# Finding the biaxial strain in the (100) plane that gives BaTi2O5 (C2) a chosen effective hole mass

For BaTi2O5 (C2), the task is to find the biaxial strain in the (100) plane at which the effective hole mass equals 2.591 mₑ to within 0.050 mₑ. The runs below are PBEsol calculations done in VASP 6.6.1. You may choose only among -3.6, -2.4, -1.2 and 0 %, since no other settings can be run.

At -1.2 %, the first run gives a value of 2.493 mₑ. This is too low, and a single run does not show which way to go. So a second run is made at -2.4 %. It gives 2.261 mₑ. Since the last step went the wrong way, the next run is at 0 %, on the other side. The result is 2.752 mₑ. Here the search stops without success. The results for the neighbouring settings -1.2 % and 0 % fall on opposite sides of 2.591 mₑ, and both miss the tolerance. The closer one is -1.2 %, at 2.493 mₑ. A straight-line estimate between them gives about -0.7 %.